Calculations with PBE in GPAW 26.7.0 were used to find the share of Se replaced by S giving Ga2TeSe (single layer) a mean nearest-neighbour distance of 2.5268 Å, within 0.0030 Å. Runs were possible only at the following settings: 0, 33.3, 66.7 and 100 %.

At 33.3 %, the first run gave 2.5034 Å. The result fell short of the target, but a single run gave no direction. A second run at 100 % gave 2.4605 Å. The step had led away from the target, and a run on the other side at 0 % gave 2.5260 Å. That met the target of 2.5268 Å within the tolerance, so the search stopped.

The runs were made in the following order.

| share replaced (%) | mean nearest-neighbour distance (Å) |
|---|---|
| 33.3 | 2.5034 |
| 100 | 2.4605 |
| 0 | 2.5260 |